The aim was to find the strain along [001] under uniaxial stress at which SiGeO4 (Cmmm) has a maximum zone-centre phonon frequency without LO shift of 857.8 cm⁻¹, to within 0.7 cm⁻¹, using MACE-MPA-0 calculations in MACE. The available runs are restricted to -1.2, 0, +1.2 and +2.4 %, and intermediate settings were not computed.

At −1.2 %, the starting point, the result is 862.8 cm⁻¹. With the first run at an extreme setting giving too high a value, there was only one way to go, and +1.2 % was run next, giving 855.7 cm⁻¹. The last two runs, joined by a straight line, suggest roughly +0.5 %, and the nearest setting we could use, 0 %, yields 859.4 cm⁻¹. No setting meets the tolerance. The target of 857.8 cm⁻¹ lies between the results at the neighbouring settings 0 % and +1.2 %, but neither is close enough. The nearest is 0 %, with 859.4 cm⁻¹, and a straight line between the two results reaches the target at about +0.5 %.